At what biaxial strain in the (0001) plane does Al2AsP (R3m) get a strain normal to the plane of 1.21 %, within 0.10 %? Calculations with PBE in CP2K 2026.2 answer that. Keep in mind that calculations could only be done for -2.4, -1.2, +1.2 and +2.4 %.

First try: -1.2 %, which gives 0.58 %. The value so far is too low. Since a crystal that is stretched in a plane usually gets thinner across it, the next setting to try is -2.4 %, which gave 1.19 %. That is within tolerance of the target, so the search stops here.